### The isotropic strain at which BeTe (zinc blende) reaches a given pressure

For BeTe (zinc blende), the question is which isotropic strain brings the pressure to 4.2 GPa, within 0.3 GPa. Runs with r2SCAN in the unnamed plane-wave code settle it. Only a discrete set of settings can be examined here, namely -3, -2.5, -2, -1.5, -1 and -0.5 %.

A first calculation at -1 % yields 1.9 GPa. The value so far is too low. Since compressing the lattice raises the pressure, the next setting lies on the side that corrects this, and it is -2.5 %. It gives 5.2 GPa. A linear estimate from the last two runs places the target near -2.05 %. We take the nearest available setting, -2 %, and obtain 4.1 GPa. This is close enough to the target, and no further run is needed.